**La2AlGa3Ni2 (Amm2): biaxial strain in the (010) plane needed for a given mean nearest-neighbour distance**

La2AlGa3Ni2 (Amm2), mean nearest-neighbour distance. Want 2.5682 Å, within 0.0050 Å. Will scan biaxial strain in the (010) plane. r2SCAN+rVV10 calculations in VASP. We can compute at -3, -1.5, 0, +1.5 and +3 % and at no other settings.

Run 1, at 0 %, gives 2.6337 Å. -1.5 % is next, because stretching a crystal usually moves its atoms apart and the value so far is too high. It gives 2.6033 Å. From a straight line through the last two results: about -3.2 %. Nearest setting, -3 %, gives 2.5703 Å. Close enough to 2.5682 Å. Search done after three runs.

All runs so far, in the order they were made:

| strain (%) | mean nearest-neighbour distance (Å) |
|---|---|
| 0 | 2.6337 |
| -1.5 | 2.6033 |
| -3 | 2.5703 |